Task: among 10 crystals that contain tin, find one with a Fermi velocity of 2.90 ×10⁵ m/s, within 0.30 ×10⁵ m/s. Each candidate is calculated in turn with PBEsol in SIESTA. Earlier calculations provide the mean nearest-neighbour distance. The table shows it for each candidate.

```
candidate   structure  mean nearest-neighbour distance (Å)
HgSnSe2          R-3m                               2.8855
InAuPdSn         P3m1                               2.7453
TiSnPbC          P3m1                               2.2680
AuSn2            R-3m                               2.7982
TiPd2Sn       Heusler                               2.7687
TiFe2Sn       Heusler                               2.5878
AgAu2Sn        P4/mmm                               2.8841
AgSn        CsCl type                               3.0345
Li2MgSn       Heusler                               2.8735
AuSn3      Cu3Au type                               3.2372
```

Earlier results for crystals that contain tin show that a larger mean nearest-neighbour distance mostly goes with a higher Fermi velocity. We use this to choose.

First candidate: TiPd2Sn. Result: 3.37 ×10⁵ m/s. Too high. Next is InAuPdSn, whose mean nearest-neighbour distance is smaller (2.7453 Å). The result is 8.01 ×10⁵ m/s. The result for InAuPdSn moved away from the target. This goes against the rule of thumb. So the mean nearest-neighbour distance is not all that counts. The search goes on. To bring the value down, a candidate with a smaller mean nearest-neighbour distance was needed. The choice was TiSnPbC, at 2.2680 Å, and its result was 2.76 ×10⁵ m/s. So this is the crystal we wanted. It meets 2.90 ×10⁵ m/s.